How the biaxial strain in the (001) plane can bring FeNiO2 (P4/mmm) to a wanted volume per atom

To find out at which biaxial strain in the (001) plane the volume per atom of FeNiO2 (P4/mmm) equals 9.707 Å³ to within 0.006 Å³, a series of PBE calculations was run in GPAW. Only the settings -2.25, -1.5, -0.75 and 0 % were available for the runs.

At −2.25 %, the first calculation gives 9.672 Å³.

Physics gives a clear hint here: stretching a crystal usually gives it more volume. With the value too low, the next setting to try was −0.75 %, and it produced 9.746 Å³.

A straight line through the last two runs reaches the target at about −1.54 %, so the next run was made at the nearest available setting, −1.5 %, which gives 9.707 Å³.

As this falls within the allowed deviation from 9.707 Å³, the search stopped here, having taken three runs in total.